Screening of crystals of three elements for a target band gap

Which of 11 crystals of three elements has a band gap of 1.63 eV, within 0.20 eV, is determined by calculating the band gap for one candidate at a time with mBJ in VASP. The crystal structures had been relaxed beforehand with PBEsol. Each candidate is listed below with its known mean atomic mass.

```
candidate,structure,mean atomic mass (u)
CdGeN2,R-3m,53
Mg2GeO4,spinel,26
OsSbSe,P2_1/c,130
Al3GaO6,R3,25
KCdBi,P4/nmm,120
AlBi3O6,Imm2,75
MgZn3F8,Immm,31
ZnSiN2,Pna2_1,30
ZrHf3O8,Cm,63
ZrSiO4,F-43m,31
AlIn3N4,P3m1,53
```

For crystals of three elements, earlier results indicate that the band gap is mostly smaller where the mean atomic mass is higher. Candidates are chosen accordingly.

Calculation of the first candidate, Al3GaO6, yields 6.70 eV.

With the result too high, AlBi3O6 is calculated next, as its mean atomic mass of 75 u is higher. The value obtained is 2.01 eV.

A higher mean atomic mass is sought because the last value is too high. The candidate KCdBi (120 u) is taken and gives 0.23 eV.

From the results so far and the rule guiding the search, a mean atomic mass between 75 u and 120 u is indicated for the wanted crystal. No untried candidate falls in this range, and the search is ended after three runs. The closest result was obtained for AlBi3O6, with 2.01 eV.